The question addressed here is which biaxial strain in the (0001) plane gives Mg4Te3Se (P3m1) a volume per atom of 32.461 Å³, with a tolerance of 0.040 Å³. The answer is obtained from PBE calculations in the unnamed code. Calculations are available only at the following settings: -0.75, 0, +0.75 and +1.5 %.

The first run, at +1.5 %, gives 33.031 Å³.
The present value is too high. As stretching a crystal usually gives it more volume, the appropriate next setting is +0.75 %. The calculation at this setting gives 32.761 Å³.
The straight line through the two latest results crosses the target at about −0.08 %. Accordingly, the next run is made at 0 %, the closest available setting. It gives 32.485 Å³.
The deviation from 32.461 Å³ is within the tolerance. The search is therefore complete after three runs.